I looked for the biaxial strain in the (001) plane at which the in-plane stress of Sr2TiNbO6 (P4/mmm) comes to 7.85 GPa, within 0.90 GPa, using r2SCAN in the unnamed plane-wave code. The setup allows runs at -3, -1.5, +1.5 and +3 % and at no other settings.

I started at +1.5 %, which gives 5.58 GPa.

The value so far is too low. Since more stretching needs more tensile stress, the next run was +3 %, which gave 10.27 GPa. Between the neighbouring settings +1.5 % and +3 %, the result crosses 7.85 GPa, but neither one is within the tolerance. So no available setting meets the target. The closest result is 5.58 GPa, from +1.5 %. Linear interpolation puts 7.85 GPa at about +2.2 %.